### Screening crystals that contain titanium for a target minimum direct gap

Which of these 14 crystals that contain titanium comes to a minimum direct gap of 1.59 eV within 0.05 eV? Candidates are taken one at a time, with r2SCAN+D3(BJ) calculations in VASP. Values of mean nearest-neighbour distance already calculated for the candidates:

```
candidate	mean nearest-neighbour distance (Å)
ZrHfTiS6 (R3)	2.47
HfTiSe2S2 (Pm)	2.49
TiSeS (R3m)	2.48
Hf4TiSe10 (C2/m)	2.63
TiSnSe4 (P-3m1)	2.63
HfTiSe2S2 (P2/m)	2.50
Zr2TiSe6 (C2/m)	2.62
TiN2O6F2 (P-3m1)	1.40
ZrTi2Sn2Se10 (C2/m)	2.61
TiCl2F2 (Cmmm)	2.06
HfTiS4 (C2/c)	2.45
Ti2Sn2SeS7 (P3m1)	2.51
ZrHf2TiSe6S2 (Cm)	2.58
TiSnSeS3 (P3m1)	2.52
```

For crystals that contain titanium, earlier data show a smaller minimum direct gap mostly accompanying a larger mean nearest-neighbour distance. That trend informs which candidate comes next.

1. A first run on Ti2Sn2SeS7 returns a minimum direct gap of 0.34 eV.
2. The value falls short, so we pick TiCl2F2, with a smaller mean nearest-neighbour distance of 2.06 Å. Result: 1.61 eV.

This crystal is the one sought, and the search ends.